The target is a volume per atom of 11.09 Å³ for SiC (R-3m), with a tolerance of 0.01 Å³. We vary the strain along [11-20] under uniaxial stress and calculate each setting with PBE in the unnamed code. We can run the calculation at -1.6, -0.8, 0, +0.8 and +1.6 %, and at no other setting.

The first run, at +0.8 %, gives 11.16 Å³. The result so far is too high, and stretching a crystal usually gives it more volume. On that basis the search continues with -0.8 %, which returns 11.03 Å³. Drawing a straight line through the last two results, we expect the target at about -0.06 %. The nearest setting we can use is 0 %, and it gives 11.09 Å³. Since this is within the tolerance, we stop here.